This search looks for the biaxial strain in its plane that gives W2Mo2SeS7 (single layer) a band gap of 1.490 eV, allowing 0.020 eV. All runs are done in VASP 6.6.1 with PBE. The available settings are restricted to 0, +0.5, +1 and +2 %.

Run 1 is made at +0.5 %. Result: 1.593 eV. The result exceeds the target, and one run gives no direction. The second run, at +2 %, yields 1.270 eV. A straight line through the last two runs reaches the target at about +0.98 %. The nearest available setting is +1 %, which gives 1.484 eV. The value is within the tolerance. The search ends.